**Search over strain along [001] under uniaxial stress for a chosen uniaxial stress of BaLaCd4 (F-43m)**

Calculations with PBEsol in VASP are used to find the strain along [001] under uniaxial stress at which BaLaCd4 (F-43m) has a uniaxial stress of 0.83 GPa, within 0.09 GPa. Runs are available only at the following settings: -1.5, -0.75, +0.75 and +1.5 %.

The first run, at -0.75 %, gives -0.47 GPa. It is known that more stretching needs more tensile stress. As the value so far is too low, +0.75 % is the appropriate next setting. It yields 0.45 GPa. The linear estimate from the last two runs is about +1.37 %. The run at +1.5 %, the closest available setting, gives 0.89 GPa. The target of 0.83 GPa is met within the tolerance after three runs.

Each run mentioned so far is listed below, ordered by the time it was made.

| strain (%) | uniaxial stress (GPa) |
|---|---|
| -0.75 | -0.47 |
| 0.75 | 0.45 |
| 1.5 | 0.89 |